# Strain along [100] under uniaxial stress as a control parameter for the uniaxial stress of Pt2Sn2SeS7 (Cm)

The strain along [100] under uniaxial stress at which the uniaxial stress of Pt2Sn2SeS7 (Cm) reaches 0.345 GPa, within 0.060 GPa, was determined from PBE+D3(BJ) calculations performed with VASP. The search is limited to the values -3, -1.5, +1.5 and +3 %, at which calculations can be performed.

At −1.5 %, a value of −0.366 GPa was obtained.

The value obtained so far was too low. Since more stretching needs more tensile stress, the search moved to +1.5 %, which gave 0.327 GPa. With this value, the target is reproduced within the tolerance, and the search was terminated.